At which biaxial strain in the (110) plane does the density of MoSi2 (I4/mmm) reach 6.26 g/cm³, within 0.01 g/cm³? We answer this with PBEsol calculations in VASP 6.6.1. Keep in mind that runs are possible only at 0, +0.75, +1.5 and +2.25 %.

Our first calculation is at 0 %. It gives 6.34 g/cm³.

At this point the value is too high. Recall that stretching a crystal usually lowers its density. Following this, we move to +0.75 %, which gives 6.26 g/cm³.

This matches the target of 6.26 g/cm³ within the tolerance, so the search stops after two runs.